PET-OMat-S calculations with UPET locate the biaxial strain in the (010) plane giving FeNiPdPt (Pmmm) a strain normal to the plane of 1.2 % (tolerance 0.1 %). The accessible settings are restricted to -1.5, -0.75, +0.75 and +1.5 %.

The first run, at +1.5 %, gives -1.6 %. The current value is too low, and a crystal that is stretched in a plane usually gets thinner across it. The search therefore moves to +0.75 %, with -0.8 %.

Moving further in the same direction, to -1.5 %, yields 1.2 %. The result lies within tolerance, so the search stops after three runs.